Finding a target effective electron mass among crystals that contain magnesium

We search among 12 crystals that contain magnesium for one whose effective electron mass equals 0.23 mₑ to within 0.02 mₑ. Each candidate is calculated in turn, using AM05 in VASP. It should be kept in mind that the geometries come from a prior relaxation with r2SCAN. Before the search begins, it helps to recall the band gap of each candidate, which earlier calculations have already provided. These values are given in the following table.

| candidate | band gap (eV) |
|---|---|
| Mg2Zn5CdO8 (P1) | 1.1 |
| MgZn3O4 (Cmc2_1) | 1.4 |
| Mg2ZnCd5O8 (Cm) | 0.6 |
| Ca3MgC8 (Immm) | 1.8 |
| CaMg3C8 (Immm) | 1.9 |
| Mg4Te3S (Cm) | 1.9 |
| MgCd5Te4Se2 (P3m1) | 0.5 |
| Na4Mg4Sb3P (Cm) | 0.5 |
| MgPb2TeO6 (Fm-3m) | 2.6 |
| MgAg2SnS4 (I-42m) | 0.6 |
| MgTiZnSnO6 (R3) | 2.8 |
| Na2Mg2SbP (Cm) | 0.4 |

Earlier results for crystals that contain magnesium show that those with a larger band gap mostly have a larger effective electron mass as well. This trend guides the choice of which candidate to try next. For the first candidate, CaMg3C8, the effective electron mass is found to be 0.46 mₑ. Being above the target, the result points toward a smaller band gap, so we calculate Mg2Zn5CdO8 (1.1 eV) and find 0.20 mₑ. If the last two results are joined by a straight line, the target falls at a band gap of about 1.2 eV. The nearest candidate still available is MgZn3O4, at 1.4 eV, with a result of 0.22 mₑ. The target is met by MgZn3O4, at 0.22 mₑ. This took three runs.